Setting the volume per atom of Rb2Zn3GeAs4 (C222) through the biaxial strain in the (001) plane

For Rb2Zn3GeAs4 (C222), the aim is to find the biaxial strain in the (001) plane at which the volume per atom becomes 24.335 Å³, within 0.060 Å³. This was done with PET-MAD-S 1.6, using UPET. Keep in mind that we can run it at -2, -1, 0, +1 and +2 %, and at no other setting.

The first run was at -1 %, with a result of 24.497 Å³.

Up to now the value is too high. It is known that stretching a crystal usually gives it more volume. Following that, the search moves on to -2 %, where the result is 24.191 Å³. Neither -2 % nor -1 % gives a result within the tolerance, although they are neighbouring settings and 24.335 Å³ lies between their results. Of the two, -2 % comes closest, at 24.191 Å³. Drawing a straight line between the two results puts the target at about -1.5 %.